At which strain along [0001] under uniaxial stress does the mean nearest-neighbour distance of In3As2P (P3m1) come to 2.599 Å, within 0.001 Å? This is determined with GFN1-xTB in tblite. Computations were restricted to -2, -1, 0, +1 and +2 %.

The calculation at +1 % comes first and gives 2.606 Å. 0 % is chosen next because the value is too high and stretching a crystal usually moves its atoms apart. It gives 2.602 Å.

From a straight line through the last two results, the target lies at about -0.7 %. We run at -1 %, the nearest setting available, and obtain 2.599 Å. This meets the target within tolerance, which ends the search.